We looked for the biaxial strain in the (0001) plane at which InAg (R-3m) has a density of 8.88 g/cm³, to within 0.02 g/cm³, using PET-MAD-S 1.6 in UPET. Calculations could be set up at 0, +1, +2 and +3 % and at no other settings.

At 0 %, the first calculation gave 8.99 g/cm³. Because stretching a crystal usually lowers its density and the last result was too high, the next setting followed directly: +1 %. Its run gave 8.89 g/cm³. With that, the target was met and the search was closed.